This part of the work searches over strain along [100] under uniaxial stress for Al4SbAs2P (Pmm2) until its volume per atom matches 23.74 Å³ to within 0.01 Å³, using PBE+D4 calculations in CP2K. The available settings are 0, +0.8, +1.6 and +2.4 %, and nothing in between can be run.

Starting from 0 %, we get 23.56 Å³. Our current value is too low, and stretching a crystal usually gives it more volume. That tells us which side to search, so the next setting was +0.8 %, giving 23.65 Å³. Following a straight line through the last two runs, the target should be near +1.60 %. At +1.6 %, the nearest setting available, we get 23.74 Å³. That is within the tolerance, so the search ends here after three runs.